Here we search for the biaxial strain in the (001) plane that gives ZrSO (P4/nmm) a band gap of 0.582 eV, with a tolerance of 0.010 eV, by running PBEsol calculations in ABINIT 10.8.3. The structures used here were relaxed beforehand with PBE, another method. Runs are available at -1.5, -0.75, 0, +0.75 and +1.5 % and at no other settings.

The first run, at 0 %, gives 0.691 eV. Since the value is too high and one run gives no direction, we probe at +0.75 %. This gives 0.749 eV. A straight line through the last two runs reaches the target at about -1.41 %. The nearest available setting is -1.5 %, which gives 0.577 eV. This is within the tolerance of the target, so the search ends here after three runs.